Among 10 crystals that contain tin, one is sought with an effective electron mass of 0.26 mₑ, within 0.02 mₑ. Since each effective electron mass must be calculated with PBEsol in VASP 6.6.1, the candidates are taken one by one.

The minimum direct gap of each candidate is known from earlier calculations and is listed in the following table.

| candidate | minimum direct gap (eV) |
|---|---|
| Li2SnTe3 (Imm2) | 0.531 |
| Ge2SnN4 (P2_1/m) | 1.156 |
| Li8SnO6 (R-3) | 4.095 |
| Cd2GeSn2O8 (C2/m) | 0.782 |
| Mg2SnO4 (Pbam) | 2.894 |
| Zn3Sn2O5 (Imm2) | 1.967 |
| Sr2HfSnO6 (Fm-3m) | 3.993 |
| ZrSi3Sn2O12 (P1) | 2.406 |
| Rb2SnPbIBr5 (Pmmm) | 0.604 |
| SiGe4SnN8 (Pm) | 1.897 |

Among crystals that contain tin, a larger minimum direct gap has mostly been found together with a larger effective electron mass in earlier results. The search makes use of this. We begin with Mg2SnO4, which gives 0.30 mₑ. The result exceeds the target. The next candidate therefore has a smaller minimum direct gap: Zn3Sn2O5 (1.967 eV), which gives 0.51 mₑ. The result for Zn3Sn2O5 moved away from the target, against the rule of thumb, so the minimum direct gap is not all that counts. The search continues. Since the value lies above the target, Li2SnTe3 follows, with its smaller minimum direct gap of 0.531 eV. It yields 0.25 mₑ. This crystal is therefore the one that was sought, and the search ends here.